# Search among crystals of space group P3m1 for a specified volume per atom

Using SevenNet 0.13.0 with SevenNet-l3i5, 13 crystals of space group P3m1 are screened one at a time for a volume per atom of 27.98 Å³, within 0.80 Å³.

Each candidate's mean atomic mass is available beforehand, as listed here.

```
candidate	mean atomic mass (u)
Cd2HgSeS2	95
AlCu2Ag	65
V4CN3	32
SiSnPbC	92
Hf3Ti3Si2C4	65
VW3CN3	82
TiTaN2	64
Cu9AuSn2	84
MgZn2Te3	90
Mg2CdO3	35
AlBAs2	47
Si3CO8	19
Zn5HgTe6	108
```

Guided by earlier results for crystals of space group P3m1, where a higher mean atomic mass mostly came with a larger volume per atom, the search picks candidates accordingly.

Run 1: SiSnPbC, with 22.68 Å³. With the result too low, the search moves to Zn5HgTe6, whose mean atomic mass is 108 u, a higher value. It yields 30.69 Å³. Linear estimate from the last two results: a mean atomic mass of about 103 u. The closest candidate left is Cd2HgSeS2, at 95 u, which yields 27.74 Å³. Since this crystal fits, the search stops after three runs.